## Searching films that contain magnesium for a given electron affinity

Which of these 10 films that contain magnesium has an electron affinity of 2.6 eV, within 0.1 eV? We find out by calculating one candidate after another with PBE+D3 in SIESTA. Before these calculations, the structures had been relaxed with PBEsol.

Known band gaps of the candidates, from earlier calculations:

| candidate | crystal structure | film | band gap (eV) |
|---|---|---|---|
| MgGeN2(11-20) | P3m1 | 4.8 Å | 0.8 |
| MgO(110) | rock salt | 11.9 Å | 2.2 |
| MgCd4Se4S(100) | Imm2 | 8.5 Å | 1.8 |
| MgSiN2(100) | Pna2_1 | 13.2 Å | 2.3 |
| MgZn2CdO4(11-20) | P3m1 | 5.0 Å | 1.8 |
| MgHg4S5(100) | I-4m2 | 8.3 Å | 1.3 |
| MgSiO3(001) | C2/c | 7.4 Å | 3.1 |
| MgZn3SeS3(010) | Cm | 5.8 Å | 3.1 |
| Mg2SiSnN4(100) | I-4 | 4.7 Å | 0.9 |
| Mg2Cd2HgS5(11-20) | R3m | 8.2 Å | 2.1 |

Earlier results on films that contain magnesium link the two properties. Where the band gap is larger, the electron affinity is mostly smaller, and this guides which candidate to try.

The first crystal calculated is MgHg4S5(100). Result: 4.2 eV. The result is above the target, so we move to a larger band gap. MgSiO3(001) has 3.1 eV and gives 2.7 eV. That matches the target of 2.6 eV, so this crystal is the one, found after two runs.